The target is a Fermi velocity of 6.544 ×10⁵ m/s for MoN (NiAs type), with a tolerance of 0.010 ×10⁵ m/s. Runs with PBE in the unnamed code are made at different values of the biaxial strain in the (0001) plane until it is met. Runs can be carried out at 0, +0.75, +1.5 and +2.25 %, and at no other setting.

At 0 %, the first calculation gives 6.836 ×10⁵ m/s. The opening run, at an outermost setting, returned a value above the target. All remaining candidates lie on one side of it. The search continues with +0.75 %, which gives 6.762 ×10⁵ m/s.

The last step went the right way but not far enough. The next run is at +1.5 %, further on. It gives 6.662 ×10⁵ m/s. A linear estimate based on the two most recent runs gives about +2.39 %. The nearest setting available is +2.25 %, and the result there is 6.546 ×10⁵ m/s. The target of 6.544 ×10⁵ m/s is thus met within the tolerance. The search ends after four runs.